The question considered is which biaxial strain in the (001) plane brings the density of KLaPt2Sb2 (Pmm2) to 8.41 g/cm³, with a tolerance of 0.01 g/cm³. It is answered by PET-OMat-S calculations in UPET. Calculations are available only at the following settings: -1.5, -1, -0.5 and 0 %.

The first run, at 0 %, gives 8.30 g/cm³.

As stretching a crystal usually lowers its density, and the value obtained so far was too low, the search continued with -0.5 %. The result was 8.34 g/cm³.

A straight line through the last two runs reaches the target at about -1.38 %. The nearest available setting is -1.5 %, which gives 8.41 g/cm³.

This is within the tolerance, and the search ends here.